This search concerns Mg2ZnHgTe3S (Pmm2). We want the biaxial strain in the (001) plane at which its mean nearest-neighbour distance is 2.5775 Å, within 0.0005 Å. All runs use PBEsol in VASP. The available settings are -1, -0.5, 0, +0.5 and +1 %. No other values can be used.

Run 1 is at 0 %. We get 2.5827 Å.

The current value is too high. Because stretching a crystal usually moves its atoms apart, the next setting is -1 %. This run gives 2.5772 Å.

This is close enough to 2.5775 Å. We stop after two runs.